Films with (010) faces and their electron affinities: finding a match

Let's find which of 10 films with (010) faces reaches an electron affinity of 5.0 eV, within 0.1 eV. The electron affinity of each candidate comes from PBE in GPAW 26.7.0, one at a time. We can start from what earlier calculations tell us, namely the band gap of each candidate:

| candidate | crystal structure | film | band gap (eV) |
|---|---|---|---|
| Al4InAs2P3(010) | Cm | 4.0 Å | 2.0 |
| SiGe(010) | Pmm2 | 5.9 Å, H-capped | 1.6 |
| AlB2N3(010) | Cm | 5.3 Å | 2.5 |
| GaInS3(010) | Cm | 5.8 Å | 1.9 |
| Al4SbAsP2(010) | Cm | 4.1 Å | 2.0 |
| CuBiTeSe(010) | Pmc2_1 | 4.4 Å | 0.8 |
| Sn2Sb2Se5(010) | Cm | 5.9 Å | 1.2 |
| ZnCdO2(010) | Pmc2_1 | 12.1 Å | 0.5 |
| Sc3InN4(010) | C2/m | 6.5 Å | 1.0 |
| CaMgF4(010) | Cmmm | 3.6 Å | 3.7 |

We can lean on what is known for films with (010) faces. There, those with a larger band gap have mostly shown a smaller electron affinity, and this guides the choice.

The first candidate is AlB2N3(010), which gives 2.7 eV. Too low. We go to a smaller band gap and take ZnCdO2(010), whose band gap is 0.5 eV. That gives 5.0 eV. This is close enough to the target of 5.0 eV, so the search can stop with this crystal.